The aim was a mean nearest-neighbour distance of 2.824 Å for GeSn (I-4m2), with a tolerance of 0.001 Å, reached by varying the strain along [110] under uniaxial stress. All runs were done in GPAW at the PBEsol level. Runs were available for -1, 0, +1 and +2 %, and only for these.

The run at +2 % came first and yielded 2.849 Å.

+1 % was run next and gave 2.841 Å. It lay on the side indicated by physics, since stretching a crystal usually moves its atoms apart and the value so far had been too high.

The straight line through the last two points crossed the target at about −1.1 %. At −1 %, the nearest setting, the result was 2.824 Å.

This lay close enough to 2.824 Å, and the search was ended after three runs.